**Finding the strain along [100] under uniaxial stress at which HfTiSi3Ge (C2) reaches the wanted uniaxial stress**

The task is to find the strain along [100] under uniaxial stress giving HfTiSi3Ge (C2) a uniaxial stress of -1.37 GPa, to within 0.30 GPa. Runs are done with PBEsol in the unnamed plane-wave code. Calculations can be run at -1, -0.5, +0.5 and +1 % and at no other settings.

At -1 %, the first run gives -2.78 GPa. So far the result is too low, and more stretching needs more tensile stress. The search therefore moves to -0.5 %, giving -1.36 GPa. This is within tolerance of the target, so the search ends. An interpolation between the runs gives about -0.504 % for exactly -1.37 GPa.